### Selection by ionisation energy within a set of films with (11-20) faces

Using PBE+D3(BJ) in VASP 6.6.1, we calculated the ionisation energy for one candidate at a time in order to find which of 14 films with (11-20) faces reaches 5.047 eV within 0.060 eV. Prior to these calculations, all structures were relaxed with PBEsol.

Values of band gap for each candidate, taken from earlier calculations, are listed below.

| candidate | crystal structure | film | band gap (eV) |
|---|---|---|---|
| CsKBr2(11-20) | P-3m1 | 4.7 Å | 4.35 |
| ZnSe(11-20) | wurtzite | 8.0 Å | 2.22 |
| Zn3Cd2S5(11-20) | R3m | 3.9 Å | 2.61 |
| Na3LiS4(11-20) | P-6m2 | 8.6 Å | 1.35 |
| Cd2PCl(11-20) | P3m1 | 8.6 Å | 0.94 |
| CdTe(11-20) | wurtzite | 9.2 Å | 1.73 |
| Al2BiAs(11-20) | R3m | 4.2 Å | 1.50 |
| GaAlSb2(11-20) | R3m | 8.7 Å | 0.62 |
| MgZn2CdS4(11-20) | P3m1 | 9.8 Å | 2.48 |
| Al2InP3(11-20) | P3m1 | 7.9 Å | 1.40 |
| Zn2SeS(11-20) | R3m | 5.8 Å | 2.18 |
| Al4C3(11-20) | R-3m | 6.7 Å | 1.43 |
| MgSnN2(11-20) | R3m | 5.1 Å | 0.15 |
| GaIn2Sb3(11-20) | P3m1 | 9.0 Å | 0.66 |

For films with (11-20) faces, previous calculations indicate that those with a larger band gap mostly also have a higher ionisation energy, and the next candidate was chosen on this basis.

For the first candidate, GaIn2Sb3(11-20), the calculation gave 4.535 eV.

The result lies below the target. The next candidate, Al2BiAs(11-20), has a larger band gap (1.50 eV) and gave 5.048 eV.

The search therefore converged on Al2BiAs(11-20), which gave 5.048 eV, after two runs.